### Matching a required formation energy within crystals that contain vanadium

There are 9 crystals that contain vanadium to choose from, and the goal is a formation energy of -0.36 eV/atom within 0.02 eV/atom. Candidates are calculated in turn with PET-OMAD-S in UPET.

Here is the mean nearest-neighbour distance of each candidate, taken from earlier calculations:

```
candidate   structure  mean nearest-neighbour distance (Å)
VZn2Au         P4/mmm                               2.6859
Ta4VWC6          P3m1                               2.1758
Ta2Nb2V3N7       C2/m                               2.0655
VWN2             Pmm2                               2.1050
VRe         CsCl type                               2.6017
Sc2NbVSi4          Pm                               2.5017
VW3Si7Ge         I4mm                               2.5614
Hf3VC2N2         P3m1                               2.2335
V2CN           P4/mmm                               2.0445
```

Among crystals that contain vanadium, a larger mean nearest-neighbour distance has mostly gone with a higher formation energy in earlier results, so the next candidate is chosen accordingly.

I started with V2CN and got a formation energy of -0.87 eV/atom. To bring the value up, the next candidate has a larger mean nearest-neighbour distance: Sc2NbVSi4 (2.5017 Å). The result is -0.73 eV/atom. Too low. The next candidate is VZn2Au, whose mean nearest-neighbour distance is larger at 2.6859 Å, and it gives -0.07 eV/atom. A linear estimate from the last two points places the target near a mean nearest-neighbour distance of 2.6050 Å. The nearest candidate left is VRe (2.6017 Å), which gives -0.36 eV/atom. That is within the tolerance, so this crystal is the one being looked for.